**Matching a target c-axis lattice thermal conductivity at 300 K across crystals that contain tellurium**

Among 9 crystals that contain tellurium, we look for a c-axis lattice thermal conductivity at 300 K of 4.8 W/(m K), within 0.3 W/(m K). One candidate at a time, PBEsol calculations in Quantum ESPRESSO give the c-axis lattice thermal conductivity at 300 K.

Earlier calculations give the transverse speed of sound for every candidate, as the following table shows.

```
candidate	structure	transverse speed of sound (km/s)
Zn2TeS	P-4m2	2.32
KLiTe	P4/nmm	1.95
Cd2TeSe	P-4m2	1.59
Mg2TeS	P-4m2	2.11
Cd2TeS	P-4m2	1.65
MgCdTe2	P-4m2	1.62
CdTe	wurtzite	1.53
MgTe	wurtzite	1.72
ZnTe	zinc blende	2.05
```

We choose candidates using a trend from earlier results for crystals that contain tellurium: where the transverse speed of sound is higher, the c-axis lattice thermal conductivity at 300 K is mostly higher.

For MgTe, the first candidate, we get 9.5 W/(m K). We need a lower result, so we take CdTe, with a lower transverse speed of sound of 1.53 km/s. The calculation gives 4.9 W/(m K). This crystal matches the target of 4.8 W/(m K), and the search ends.